We look for the biaxial strain in the (0001) plane at which Co2NiMo2Si4 (P3m1) has a volume per atom of 13.866 Å³, within 0.050 Å³, and run PET-MAD-S 1.6 calculations in UPET 0.3.1 to find it. The data set contains runs at -3, -1.5, 0, +1.5 and +3 % only.

A first run at 0 % returns 13.602 Å³.

The value so far is too low. Since stretching a crystal usually gives it more volume, the search moves to +3 %, which gives 14.112 Å³.

A linear estimate from the last two runs puts the target near +1.6 %. We run at +1.5 %, the closest setting available, and obtain 13.855 Å³.

This value falls within the tolerance of the target, so the search ends here after three runs.

The following table records all runs from this section in the order they ran.

| strain (%) | volume per atom (Å³) |
|---|---|
| 0 | 13.602 |
| 3 | 14.112 |
| 1.5 | 13.855 |